My aim was to find the pressure for which the lattice parameter a of Ba2TeO (P3m1) comes to 4.571 Å with an accuracy of 0.020 Å. I did this with PBE in GPAW. The settings available to me were 0, 1.5, 3 and 4.5 GPa, and no others.

I started at 4.5 GPa and got 4.369 Å.

Because pressure usually shortens the lattice parameters, and my value was too low, I tried 1.5 GPa next and obtained 4.560 Å. That is close enough to the target of 4.571 Å, and the search ended after two runs.